**Finding the biaxial strain in the (001) plane at which Al4NiCu2Pt (Pmmm) reaches a wanted volume per atom**

I search for the biaxial strain in the (001) plane at which the volume per atom of Al4NiCu2Pt (Pmmm) comes to 13.30 Å³, accepting a deviation of 0.01 Å³. Each run is a PET-OMat-S calculation in UPET. Runs are only possible at -3, -2, -1 and 0 %.

I start at 0 %, which gives 13.35 Å³.

So far the value is too high. From physics, stretching a crystal usually gives it more volume. I therefore continue with -1 %, and the result is 13.30 Å³.

The result lies within the tolerance, and I end the search.